## A target effective electron mass for Sc2SiGeO7 (Cm): search over the biaxial strain in the (010) plane

The biaxial strain in the (010) plane is sought at which the effective electron mass of Sc2SiGeO7 (Cm) reaches 2.406 mₑ, within 0.010 mₑ. This is answered by calculations with PBEsol in CP2K 2026.2. Before these calculations, the structures had been relaxed with PBE. No settings other than 0, +0.8, +1.6 and +2.4 % can be used for the runs.

The starting point is 0 %. There, 2.281 mₑ is found. Too low a value was returned by the first run. That run had been made at an extreme setting. For this reason the remaining candidates all lie on one side, and +0.8 % is taken next. The result is 2.331 mₑ.

Moving on in the same direction, +2.4 % is tried. It gives 2.501 mₑ. The target is placed at about +1.51 % by a straight line through the last two runs. The run at +1.6 %, the nearest setting, gives 2.403 mₑ. The result is close enough to 2.406 mₑ, and the search is complete.